This section describes a search among 11 films that contain zirconium for an ionisation energy of 7.4 eV, allowing 0.1 eV. Candidates are calculated one at a time with PBEsol in VASP.

The table below lists the band gap of each candidate, as known from earlier calculations.

```
candidate           crystal structure                    film  band gap (eV)
ZrHfO4(110)                    I4_1/a                   5.4 Å          2.869
Zr3Si3N6Cl2F4(010)                  –  7 Å, Cl at the surface          2.740
Ba2ZrS4(100)                   I4/mmm                   7.4 Å          0.916
ZrTiO4(010)                    P2_1/m                   7.7 Å          3.780
Zr2SO3(100)                         –  10 Å, S at the surface          1.323
Zr3Ti2O10(100)                      –  9 Å, Ti at the surface          1.669
Li2ZrF6(10-10)                  P-31m                  17.2 Å          6.774
ZrTiPb2O6(010)                   Amm2                   4.0 Å          1.327
ZrTiS4(010)                    P2_1/m                   7.3 Å          0.927
CaZrNi2Sb2(11-20)                 R3m                   4.3 Å          0.390
Zr3Sn3Te2S10(110)                   –  8 Å, Te at the surface          0.296
```

We know from earlier results that, within films that contain zirconium, a larger band gap usually comes with a higher ionisation energy, and we let this guide the choice. The first candidate is ZrTiS4(010). Its ionisation energy is 6.0 eV. Since the value is too low, we choose Zr3Si3N6Cl2F4(010), which has a larger band gap of 2.740 eV. The calculation yields 5.9 eV. For Zr3Si3N6Cl2F4(010) the value has moved the wrong way, although the band gap suggested otherwise. This is a reminder that the band gap is only a rough guide, and the search continues. To raise the value, the next candidate is ZrHfO4(110), with a larger band gap, namely 2.869 eV. Its result is 5.3 eV. Contrary to the rule of thumb, ZrHfO4(110) takes us further from the target. The band gap evidently does not decide the matter alone, and we continue. To raise the value, the next candidate is Li2ZrF6(10-10), with a larger band gap, namely 6.774 eV. Its result is 8.8 eV. To bring the value down, the next candidate is ZrTiO4(010), with a smaller band gap, namely 3.780 eV. Its result is 7.4 eV. With this value inside the tolerance, the search is complete after five runs, and this crystal is the one sought.